I want the Poisson's ratio of PbTe (rock salt) to come to 0.2388, within 0.0010, and I search for the share of Pb replaced by Sn that achieves this with PBEsol calculations in VASP. I can only run the calculations at 0, 25, 50, 75 and 100 %, so the answer must be picked from these settings.

My first run, at 0 %, gives 0.2492. Too high on the first run, at a setting that cannot be pushed further: so the remaining candidates all lie on one side. The next run uses 25 % and gives 0.2464. According to a linear estimate from the last two runs, about 93 % should hit the target. The nearest available choice is 100 %. It yields 0.2285.

I fit a straight line to the last two runs and read off about 57 %. The run at 50 %, the nearest available setting, gives 0.2424. The runs at 50 % and 100 % lie on either side of the target. I pick 75 % between them and get 0.2383. That is within the tolerance, which ends the search. Between the runs, an interpolation puts the exact value of 0.2388 at about 72.0 %.